The search covers 9 films with (11-20) faces, and ends when a candidate with an electron affinity of 3.704 eV, within 0.060 eV, is found. Each PBEsol calculation is done in the unnamed plane-wave code.

Each candidate's band gap is already known from earlier work and is given in the table below.

```
candidate          crystal structure             film  band gap (eV)
CdSnO3(11-20)                    R3c            5.5 Å            1.0
AlIn4As2P3(11-20)                R3m            6.2 Å            0.5
Ca2SF2(11-20)                  P-3m1            9.7 Å            3.1
ZnSe(11-20)                 wurtzite            6.0 Å            2.3
TiO2(11-20)                   P6_222            6.7 Å            2.8
LiGdSe2(11-20)                  R-3m            4.1 Å            1.7
HgCdTe2(11-20)                  P3m1            9.2 Å            1.2
SiGeSn(11-20)                   P3m1  4.2 Å, H-capped            1.8
Al2SbP(11-20)                   P3m1           14.3 Å            0.6
```

Candidates are picked using a trend seen in earlier results for films with (11-20) faces, where a larger band gap mostly goes with a smaller electron affinity.

First, AlIn4As2P3(11-20) is calculated: 4.697 eV. The result exceeds the target, so a crystal with a larger band gap is needed. HgCdTe2(11-20), with 1.2 eV, gives 4.039 eV. On a linear estimate, the target corresponds to a band gap near 1.6 eV. Among the remaining crystals LiGdSe2(11-20) is closest, at 1.7 eV, and its result is 3.728 eV. The target is met by LiGdSe2(11-20), at 3.728 eV, after three runs.